At which pressure does the density of ReO3 (ReO3 type) reach 7.737 g/cm³, within 0.020 g/cm³? Runs with PBEsol in Quantum ESPRESSO 7.5 answer this. The choice is limited to 0, 5, 10 and 15 GPa, since calculations are possible at these settings and at no others.

The first run, at 0 GPa, gives 7.360 g/cm³. It is known that pressure raises the density. Because the current value is too low, the next run used 5 GPa and obtained 7.497 g/cm³. A linear estimate puts the target at roughly 13.8 GPa, so the next run is at 15 GPa, the closest setting. It gives 7.747 g/cm³. This is within the tolerance. The search is complete after three runs.